Target: a minimum direct gap of 1.230 eV for Ga3AlAs4 (I-42m), with a tolerance of 0.020 eV. We vary the biaxial strain in the (100) plane and calculate each case with r2SCAN in GPAW 26.7.0. Only 0, +0.5, +1 and +1.5 % are possible settings for a run here.

The first calculation is at 0 %, and it gives 1.339 eV. The first run used an end of the available range and gave a value above the target. Only settings on one side remain, so +1 % is run next. It gives 1.185 eV. A straight line through the last two runs reaches the target at about +0.71 %. The nearest available setting is +0.5 %, and it gives 1.262 eV. +0.5 % and +1 % are neighbouring settings, and the target of 1.230 eV lies between their results. Neither result is within the tolerance, though. The closer one is +0.5 %, at 1.262 eV. A straight line between the two results reaches 1.230 eV at about +0.71 %.